**Adjusting the strain along [001] under uniaxial stress to obtain a chosen volume per atom for Mg2SiO4 (Imma)**

To find the strain along [001] under uniaxial stress at which Mg2SiO4 (Imma) has a volume per atom of 9.716 Å³, within 0.005 Å³, a series of PET-OMAD-S calculations was run in UPET. Runs can be performed at -1, -0.5, 0, +0.5 and +1 %, and at no settings in between.

At 0 %, the first calculation gives a value of 9.688 Å³.

At this point the result is too low. It is known that stretching a crystal usually gives it more volume. This points the search toward +0.5 %, where the value is 9.716 Å³. Since this falls within the tolerance, the search is finished.